At which biaxial strain in the (0001) plane does the strain normal to the plane of ZrPCl (P3m1) come to -0.97 %, within 0.10 %? We answered this with LDA calculations in CP2K 2026.2. Only -2.4, -1.2, +1.2 and +2.4 % are available as settings for the runs.

A first calculation at +2.4 % yields -1.20 %. The current result is too low. Because a crystal that is stretched in a plane usually gets thinner across it, the search moved to -1.2 %, which gave 0.56 %. The target lies between the results at -1.2 % and +2.4 %. The next run is at +1.2 %, between the two. It gives -0.58 %. No available setting reaches -0.97 % within the tolerance. The two neighbouring settings +1.2 % and +2.4 % give results on either side of it. Of these, +2.4 % is closer, with -1.20 %. Linear interpolation places the target at about +2.0 %.